For NaAgO (half-Heusler), the biaxial strain in the (001) plane is sought at which the mean nearest-neighbour distance equals 2.395 Å to within 0.002 Å. The runs were made in VASP with PBEsol. Only the settings -2, -1, 0, +1 and +2 % are available for the runs.

A first run was made at 0 %, giving 2.418 Å.
The result so far is too high. Given that stretching a crystal usually moves its atoms apart, the appropriate next setting is -2 %, and the value obtained with it is 2.396 Å.
This agrees with the target of 2.395 Å within the tolerance. The search is therefore completed, after two runs.